Question: at which pressure does the band gap of BaZrN2 (P4/nmm) reach 0.73 eV, within 0.01 eV? Calculations with PBEsol in PySCF answer it. Before these calculations, all structures had been relaxed with r2SCAN. Runs are available only at 0, 4, 8, 12 and 16 GPa.

Starting at 0 GPa gives 0.89 eV. The first run used the setting at the end of the range, and its value was too high. Only settings on one side remain. The next run uses 8 GPa and gives 0.79 eV. A straight line through the two latest runs meets the target at about 12.8 GPa. At 12 GPa, the nearest setting, the run gives 0.74 eV. This meets the target of 0.73 eV. No further runs.